## Adjustment of biaxial strain in the (001) plane to obtain a given maximum atomic spin moment in Fe7Ni (C2/m)

This section determines the biaxial strain in the (001) plane at which the maximum atomic spin moment of Fe7Ni (C2/m) reaches 2.252 μB, within 0.007 μB. The question is answered by calculations with PBE in CP2K. The crystal structures used in these calculations had previously been relaxed with LDA. Calculations can be performed only at the following settings: -2, -1, 0, +1 and +2 %.

The starting point is -1 %, which gives 2.237 μB. The value falls short of the target, but one run gives no indication of the direction to take. A second run at +1 % gives 2.309 μB. The target lies between the results at -1 % and +1 %. The next run is therefore made at 0 %, between these two settings, and gives 2.273 μB. The settings -1 % and 0 % are adjacent among those available, and the target of 2.252 μB lies between their results, yet neither result falls within the tolerance. The closer of the two is -1 %, with 2.237 μB. Linear interpolation between the two results places the target at about -0.6 %.